For Ta2O5 (Pbam), we searched for the share of Ta replaced by Nb yielding a mean nearest-neighbour distance of 1.847 Å within 0.001 Å, with each run calculated at the LDA level in the unnamed plane-wave code. Runs can be carried out only at 0, 25, 50, 75 and 100 %, with no intermediate settings.

A first calculation at 50 % gives a value of 1.845 Å.

The result lies below the target. Because the direction of change is not yet known, a second run at 0 % was performed, which gives 1.850 Å.

The linear estimate based on the last two runs is about 30 %, and the closest setting that can be used, 25 %, gives 1.847 Å.

The value is within the tolerance, which ends the search.

A full record of these runs, arranged in the order in which they were performed, is given in the table that follows.

| share replaced (%) | mean nearest-neighbour distance (Å) |
|---|---|
| 50 | 1.845 |
| 0 | 1.850 |
| 25 | 1.847 |